One candidate at a time, calculations with LAK in VASP 6.6.1 determine the effective electron mass until one of 9 crystals that contain aluminium gives 0.339 mₑ within 0.005 mₑ. The table below lists the band gap for each candidate, taken from earlier calculations.

```
candidate,band gap (eV)
AlInO3 (P6_3/mmc),3.2
Al6AsN5 (P31m),3.8
AlIn2BN4 (Cm),1.1
Al4SbAs3 (P-43m),1.4
AlBSbP (P3m1),1.2
LuYAl2O6 (R32),6.0
AlP (wurtzite),2.7
LiAlS2 (R3m),2.4
Al2In3P5 (I-4m2),2.1
```

In earlier results for crystals that contain aluminium, the effective electron mass is mostly larger when the band gap is larger. The candidates are chosen with this in mind.

Al4SbAs3 comes first and gives 0.212 mₑ.

Too low. A candidate with a larger band gap follows, namely Al2In3P5 at 2.1 eV, and yields 0.216 mₑ.

The value is too low, so LiAlS2, with a larger band gap of 2.4 eV, comes next and gives 0.305 mₑ.

A straight line through the last two results reaches the target at a band gap near 2.5 eV. Nearest among those left is AlP (2.7 eV), with a result of 0.337 mₑ.

This crystal meets the target of 0.339 mₑ, so no further candidate follows.